The goal is a crystal with a minimum direct gap of 5.148 eV, within 0.200 eV, from among 11 crystals of space group R3. Each candidate is computed separately using SCAN in VASP 6.6.1. Relaxation of the structures was done separately, with PBEsol, before the present calculations.

The candidates and their known mean atomic masses are listed here.

```
candidate    mean atomic mass (u)
Fe4Si3Ge                       48
InNi2SbO6                      45
ScAlGaInSe6                    73
AlFe2BiO6                      44
Sc3GaO6                        30
Ru4Si3Ge                       70
ScAlGaInS6                     45
ScAlGaInO6                     35
Sc2AlGaO6                      28
Si6Ge7Sn                       57
BaFe2SnO6                      46
```

For crystals of space group R3, earlier results indicate that the minimum direct gap is mostly smaller where the mean atomic mass is higher. This serves as a guide.

The calculation for ScAlGaInS6, the first candidate, yields 2.196 eV.

The result falls short of the target. The next candidate should have a lower mean atomic mass, and Sc2AlGaO6, at 28 u, is chosen. It yields 5.436 eV.

The last two results, taken on a straight line, point to a mean atomic mass near 30 u. The next candidate is therefore Sc3GaO6, at 30 u, which gives 5.032 eV.

The target was 5.148 eV. This crystal meets it within the tolerance, so the search stops here.